The task is to find, among 12 crystals that contain calcium, one with a minimum direct gap within 0.2 eV of 1.5 eV. Each candidate requires a separate SCAN calculation in VASP. All calculations use structures previously relaxed with PBE. The mean atomic mass of each candidate, known beforehand, is given in the table.

```
candidate     structure  mean atomic mass (u)
CaHfAl2O6           R32                  36.9
SrCaLi8B4O12       P2/m                  16.1
SrCaZrTiO6        F-43m                  36.3
Cs5SrCaP3         I-4m2                  88.5
CaGa2P2            R-3m                  48.3
BaCaTi2O6        P4/mmm                  36.9
CaSc2Si2O8        P-3c1                  24.2
Ca2Mg4Bi3As          Cm                  87.9
Ca4BiPO            I4mm                  59.5
CaZr2SnO6        P4/mmm                  43.7
CaCO3              Pnma                  20.0
Ca2Bi2O5         P2_1/c                  64.2
```

In earlier results for crystals that contain calcium, the minimum direct gap mostly falls as the mean atomic mass rises: a higher mean atomic mass goes with a smaller minimum direct gap. The candidates are chosen accordingly.

The first run, on SrCaLi8B4O12, yields 5.0 eV. The value is above the target, which calls for a higher mean atomic mass. Ca4BiPO, at 59.5 u, gives 1.5 eV. This is the crystal sought. The search is complete after two runs.